Which of 14 crystals of space group C2/m has a maximum zone-centre phonon frequency without LO shift of 221 cm⁻¹, within 30 cm⁻¹? Candidates are calculated one by one with PBE in SIESTA.

Mean nearest-neighbour distance of the candidates, from earlier calculations:

| candidate | mean nearest-neighbour distance (Å) |
|---|---|
| In2Sn5 | 3.26 |
| InCdS2Br | 2.66 |
| CdPbTe2 | 3.13 |
| Sr2HfSnO6 | 2.18 |
| Na6ZnCd2 | 3.02 |
| Cu6Pt | 2.55 |
| Na6LiCuS4 | 2.52 |
| LiAg3Cl4 | 2.71 |
| Na6LiAuS4 | 2.57 |
| HgSiO3 | 1.85 |
| Ni2Cu3 | 2.49 |
| Ba2LaNbO6 | 2.20 |
| In3Ge2 | 3.10 |
| Al2CuAg2 | 2.75 |

Earlier results for crystals of space group C2/m show that a larger mean nearest-neighbour distance mostly comes with a lower maximum zone-centre phonon frequency without LO shift. This guides the choice of candidate.

Starting point Ni2Cu3, result 252 cm⁻¹. This is too high, so a crystal with a larger mean nearest-neighbour distance comes next: Cu6Pt, whose mean nearest-neighbour distance is 2.55 Å. It gives 245 cm⁻¹. Match found after two runs: this is the crystal that was sought.